# Selection of crystals of space group C2/m by transverse speed of sound

The search seeks, among 12 crystals of space group C2/m, one with a transverse speed of sound of 5.05 km/s to within 0.10 km/s, calculating each candidate in turn with PET-OMat-S in UPET 0.3.1. Earlier calculations give the following volumes per atom for the candidates.

| candidate | volume per atom (Å³) |
|---|---|
| FeCo2S4 | 13.67 |
| ZrHf3Ti2N6 | 11.14 |
| NiCu2Pt | 12.57 |
| Hf2WMoN4 | 11.00 |
| Na4NiPdAs4 | 22.25 |
| ZrTi5N6 | 10.09 |
| Pd3Pt2 | 15.36 |
| TaCo5 | 11.78 |
| Al2GaTe3 | 25.69 |
| Li4NiPdAs4 | 17.68 |
| CrMoB8 | 8.02 |
| ScIn2Cu3O6 | 13.88 |

Among crystals of space group C2/m, a larger volume per atom has mostly gone with a lower transverse speed of sound in earlier results. The choice of candidates follows this rule.

1. Starting with FeCo2S4, the result is 3.29 km/s.
2. To raise the result, CrMoB8, with a smaller volume per atom of 8.02 Å³, is calculated next: 6.88 km/s.
3. A straight line through the last two results puts the target at a volume per atom of about 10.90 Å³. Of those left, Hf2WMoN4 comes nearest (11.00 Å³) and gives 3.53 km/s.
4. From the last two results, a linear estimate gives a volume per atom of about 9.65 Å³. The closest candidate left is ZrTi5N6 (10.09 Å³), which gives 5.06 km/s.

This crystal is therefore the one sought, and the search ends.